We search for the biaxial strain in the (001) plane that brings the volume per atom of Si3GeO8 (Cmmm) to 8.331 Å³, with a tolerance of 0.020 Å³. Each run uses PBEsol in VASP 6.6.1. The choice of settings is limited to -1.6, -0.8, 0, +0.8 and +1.6 %.

The first run, at 0 %, gives 8.239 Å³.

The value so far is too low. Since stretching a crystal usually gives it more volume, the next run uses +0.8 %. It gives 8.335 Å³.

The result lies within the tolerance, and the target of 8.331 Å³ is met after two runs.